Choice of biaxial strain in the (001) plane for a target strain normal to the plane of NbWSi2Ge2 (C2/m)

The aim is to find the biaxial strain in the (001) plane at which the strain normal to the plane of NbWSi2Ge2 (C2/m) reaches 0.5 %, within 0.1 %. Calculations with r2SCAN in VASP 6.6.1 are used. Only the settings -1.6, -0.8, +0.8 and +1.6 % are accessible to the calculations.

We start at +0.8 % and obtain -0.5 %.
As the value is too low and a crystal that is stretched in a plane usually gets thinner across it, the next run uses -1.6 %. The result is 1.1 %.
Fitting a straight line to the last two runs puts the target near -0.70 %. At -0.8 %, the nearest available setting, the result is 0.5 %.
This satisfies the target within tolerance, and the search ends.